There are 11 films with (010) faces to choose from, and the goal is an electron affinity of 1.1 eV within 0.1 eV. Candidates are calculated in turn with WC in SIESTA. All geometries come from an earlier relaxation with r2SCAN. Earlier calculations give the band gap for every candidate, listed below.

```
candidate           crystal structure    film  band gap (eV)
Al3GaIn2As3P3(010)                 Cm  12.1 Å            1.1
AlGaInAs3(010)                   Imm2   4.1 Å            1.5
Na5LiC6(010)                     Imm2  18.2 Å            3.3
Ge2Sb2Te5(010)                     Cm  12.0 Å            0.5
Ge2TeSe(010)                       Cm   6.1 Å            0.9
Sc2Ge2Te4Se(010)                   Cm   8.6 Å            0.9
Sn2Te5(010)                      C2/m  10.7 Å            0.4
Li2TiO3(010)                     C2/c  12.8 Å            1.9
ZnSnAsP(010)                       Cc   4.1 Å            1.1
MgZnO2(010)                    Pmc2_1  11.2 Å            1.9
CuPbAsO4(010)                     P-1  11.4 Å            2.1
```

The choice follows a trend seen in earlier results for films with (010) faces: those with a larger band gap mostly have a smaller electron affinity. I started with Al3GaIn2As3P3(010) and got an electron affinity of 4.0 eV. Too high. The next candidate is Na5LiC6(010), whose band gap is larger at 3.3 eV, and it gives 1.2 eV. The value is acceptably close to 1.1 eV, which makes this crystal the answer.